Using MS2 in GPAW, we calculate the band gap of 11 crystals that contain tin one by one until we find a band gap of 2.137 eV within 0.100 eV. The structures used here were not relaxed with the same method: they had been relaxed with PBEsol beforehand.

The following table gives the known mean atomic mass of each candidate.

```
candidate	mean atomic mass (u)
TiNiSn (half-Heusler)	75
ZnSnSe2 (R-3m)	86
SnSiO4 (I-4)	35
Ge7Sn (P3m1)	78
SnSiO4 (F-43m)	35
V2GeSnH2 (Pmm2)	49
CaZr2SnO6 (P4/mmm)	44
ScInSiSnO7 (P1)	38
Au2PtSn (Heusler)	177
GeSn2C (Cm)	81
SiGeSn2O8 (Imm2)	39
```

In earlier work on crystals that contain tin, crystals with a higher mean atomic mass mostly had a smaller band gap. We rely on this trend, within crystals that contain tin, to pick the next candidate.

The first candidate is ZnSnSe2, and its band gap comes out as 0.000 eV. With the value too low, the next choice is SnSiO4 (I-4), which has a lower mean atomic mass of 35 u and gives 3.665 eV. A straight line through the last two results puts the target at a mean atomic mass of about 56 u. Of the crystals left, V2GeSnH2 comes nearest (49 u), and it gives 0.000 eV. From the last two results, a linear estimate gives a mean atomic mass of about 41 u. Among the crystals not yet calculated, SiGeSn2O8 is closest with 39 u. Its result is 2.083 eV. With 2.083 eV, SiGeSn2O8 is close enough to 2.137 eV. The search took four runs.